The goal is the number of layers at which SnS2 (P6_3mc) has a minimum direct gap of 1.59 eV, to within 0.02 eV. Each run uses PBE+D3(BJ) in GPAW 26.7.0. Calculations can be done for 1, 2, 3 and 5 layers and for no other setting.

The first run, at 1 layer, gives 1.84 eV. The result is too high, and the first run sat at the edge of the range. So only one direction is left. Running 3 layers gives 1.59 eV. This is within the tolerance. The search ends.